Which strain along [001] under uniaxial stress brings Mg6ZnCdO8 (P4/mmm) to the target minimum direct gap?

This part looks for the strain along [001] under uniaxial stress that gives Mg6ZnCdO8 (P4/mmm) a minimum direct gap of 3.13 eV, within 0.01 eV. All runs use PBEsol in VASP. The workflow supports runs at -2, -1, 0, +1 and +2 % and at no other settings.

At 0 %, the first run gives 3.18 eV. That is too high, and one run does not tell us which way to go, so we try a second run at +1 %. It gives 3.16 eV. Following a straight line through the last two runs, the target falls at about +2.5 %. So the next run is at +2 %, the nearest available setting, giving 3.13 eV. With that, the result is within the tolerance and the search is done.

To keep things easy to follow, all runs are collected below in the order they were done.

```
strain (%)  minimum direct gap (eV)
0                              3.18
1                              3.16
2                              3.13
```